## The minimum direct gap of crystals that contain magnesium and the search for a target value

Here 15 crystals that contain magnesium are screened for a minimum direct gap of 2.45 eV, within 0.20 eV. The minimum direct gap of each candidate is computed separately with HSE06@PBE in GPAW. The crystal structures had been relaxed with r2SCAN+D3(BJ) before these calculations.

Each candidate's mean atomic mass is already available. The values are given below.

```
candidate,mean atomic mass (u)
Li2MgCdF6 (P4/mmm),26
MgZnCl4 (P-4m2),39
MgSn3O4 (Pmm2),56
MgGeO3 (R-3),29
Mg3ICl5 (P31m),42
MgCd2SnO4 (Amm2),54
MgGeO3 (P4mm),29
MgSnO2 (P4mm),44
MgI2 (CdI2 type),93
MgGeO3 (Pnma),29
MgZnI4 (P2/m),100
MgZnBrN (R3m),46
MgH2O2 (P-3m1),12
MgSn5O6 (P4mm),59
MgIn2S4 (P6_3mc),55
```

Among crystals that contain magnesium, a higher mean atomic mass mostly goes with a smaller minimum direct gap, as earlier results show. The search uses this to choose the next candidate.

The first calculation is for MgGeO3 (P4mm). It yields a minimum direct gap of 4.34 eV. The result is above the target. The next candidate, MgCd2SnO4, has a higher mean atomic mass of 54 u and gives 1.16 eV. A straight line through the last two points indicates a mean atomic mass of about 44 u, and MgSnO2, whose mean atomic mass of 44 u is the nearest among the rest, returns 2.94 eV. Line through the last two results: mean atomic mass ≈ 47 u. Nearest candidate left is MgZnBrN at 46 u. It gives 2.50 eV. With this result, the target of 2.45 eV is met within the tolerance. The crystal sought has thus been found.